Which of 12 sheets that contain phosphorus gives an ionisation energy of 6.440 eV? We accept results within 0.040 eV. Calculations use PBE+D3(BJ) in VASP 6.6.1, one candidate at a time.

Earlier calculations give the mean nearest-neighbour distance of each candidate. The table below lists them.

| candidate | form | mean nearest-neighbour distance (Å) |
|---|---|---|
| AsPO4 | 2 layers | 1.59 |
| SbPO4 | 2 layers | 1.63 |
| HgPSe3 | 2 layers | 2.29 |
| P2S3 | single layer | 2.14 |
| Al2PCl | single layer | 2.25 |
| ScAgP2S6 | 2 layers | 2.16 |
| SnP2S6 | single layer | 2.10 |
| SiP | single layer | 2.26 |
| AgBiP2Se6 | 2 layers | 2.34 |
| VAgP2Se6 | single layer | 2.31 |
| ZnPS3 | 2 layers | 2.14 |
| Pd3P2S8 | 2 layers | 2.11 |

For sheets that contain phosphorus, earlier results link mean nearest-neighbour distance and ionisation energy. As the mean nearest-neighbour distance rises, the ionisation energy usually falls. The choice follows that link.

1. Candidate 1 is ScAgP2S6. It gives 6.102 eV.
2. This is too low. So we pick a crystal with a smaller mean nearest-neighbour distance: SnP2S6, at 2.10 Å. It gives 6.189 eV.
3. Too low. We move to a smaller mean nearest-neighbour distance and try SbPO4 (1.63 Å). The result is 6.455 eV.

The result is close enough to the target. So this crystal is the one we wanted.